The search covers 13 crystals that contain silicon, looking for a minimum direct gap of 3.65 eV give or take 0.10 eV. Each candidate is calculated in turn, with PBEsol in VASP. The table lists the formation energy for each candidate, taken from earlier calculations.

| candidate | structure | formation energy (eV/atom) |
|---|---|---|
| HfNiSi | half-Heusler | -0.86 |
| ZrHfSi2O8 | P422 | -3.18 |
| TiSi5N8 | F-43m | -1.15 |
| TiSi3C4 | P-4m2 | -0.14 |
| Ag2SiTe3 | Cc | -0.02 |
| AlSiCN | P3m1 | -0.86 |
| Si2P2O | Cmc2_1 | -0.81 |
| ZrHfTiSiS8 | I-4 | -1.15 |
| Ti2SiN4 | Cc | -1.25 |
| TiSi2SnO8 | Immm | -2.53 |
| Si7PbC8 | Pm | 0.04 |
| Si2GeSnO8 | C2/m | -2.21 |
| ZnSi2O5 | Cmcm | -2.35 |

Among crystals that contain silicon, a higher formation energy has mostly gone with a smaller minimum direct gap in earlier results. The search uses this as a guide, within crystals that contain silicon. ZrHfTiSiS8 is calculated first and gives 0.57 eV. Since the value is too low, ZrHfSi2O8 is chosen for its lower formation energy of -3.18 eV/atom. Its result is 3.58 eV. Target met: ZrHfSi2O8 gives 3.58 eV. The search took two runs.